For GaN (wurtzite), a mean nearest-neighbour distance of 1.9810 Å is targeted, with a tolerance of 0.0004 Å. The biaxial strain in the (0001) plane is varied, and each setting is calculated with PBE in VASP. Runs could be carried out at 0, +1.2, +2.4 and +3.6 % and at no other setting.

The search begins at 0 %, which gives 1.9677 Å. It is known that stretching a crystal usually moves its atoms apart. With the current value too low, this fixes the side on which the next setting lies. The run at +1.2 % gave 1.9789 Å. The change was in the right direction but insufficient. The search continues at +3.6 %, which yields 1.9820 Å. Following a straight line through the two latest results, the target should lie near +2.8 %. The run is made at +2.4 % and yields 1.9810 Å. This value is within the tolerance. The search ends after four runs.